Screening crystals of space group Cm by electronic permittivity

Among 12 crystals of space group Cm, we seek one with an electronic permittivity of 6.16 within 0.20. The calculations use PBEsol as implemented in the unnamed code, one candidate at a time. For each candidate, the band gap is known from previous calculations. These values are shown below.

| candidate | band gap (eV) |
|---|---|
| Ca3NbVO8 | 3.54 |
| LaY3O6 | 4.00 |
| ScAl2InO6 | 3.22 |
| B4AsP3 | 0.86 |
| Y3Al2GaIn2N8 | 1.26 |
| HfSnO4 | 2.62 |
| Cs2LiGaH5F | 1.72 |
| Al4AsP3 | 1.34 |
| Y2ScBN4 | 1.70 |
| Sc2Al3BN6 | 1.77 |
| Ga4AsP3 | 1.32 |
| NbIn2SbO8 | 1.88 |

Previous results on crystals of space group Cm indicate that the electronic permittivity is mostly lower where the band gap is larger. The search relies on this trend.

Ga4AsP3 is calculated first. The result is 11.30.

The value lies above the target, so we move to a larger band gap. ScAl2InO6 has 3.22 eV and gives 4.06.

The last two results define a straight line. It meets the target at a band gap of roughly 2.67 eV. We take HfSnO4 (2.62 eV), the nearest candidate left, and obtain 4.06.

The result undershoots. A smaller band gap should help, so we take NbIn2SbO8 (1.88 eV). It returns 4.44.

Since the value is below the target, we try Al4AsP3, with a smaller band gap of 1.34 eV. This gives 8.60.

By a linear estimate, the target corresponds to a band gap of about 1.66 eV. Y2ScBN4, at 1.70 eV, is the nearest remaining choice. It yields 6.06.

This crystal is therefore the one sought, and the search ends.